## Searching crystals of the WC type for a wanted transverse speed of sound

Which of 10 crystals of the WC type has a transverse speed of sound of 5.42 km/s, within 0.10 km/s? We calculate the transverse speed of sound for one candidate at a time with PBEsol in the unnamed code. The mean nearest-neighbour distance of every candidate is already known from earlier calculations. The table below collects these values.

| candidate | mean nearest-neighbour distance (Å) |
|---|---|
| AuPt | 2.7833 |
| VN | 2.0412 |
| RuW | 2.7241 |
| LaLu | 3.5142 |
| GaP | 2.5768 |
| RhW | 2.7190 |
| AuRu | 2.7607 |
| MoC | 2.1806 |
| CuIr | 2.6275 |
| CuAg | 2.6892 |

For crystals of the WC type, a larger mean nearest-neighbour distance has mostly gone along with a lower transverse speed of sound in earlier results. That trend guides which candidate to try. We begin with RuW, whose transverse speed of sound comes out as 2.85 km/s. The value falls short, so we move to VN, with a smaller mean nearest-neighbour distance of 2.0412 Å, and obtain 6.60 km/s. From a linear estimate based on the last two results, the target lies at a mean nearest-neighbour distance of about 2.2561 Å. Among those left, MoC is nearest (2.1806 Å) and gives 5.42 km/s. That settles it: this is the crystal the search set out to find.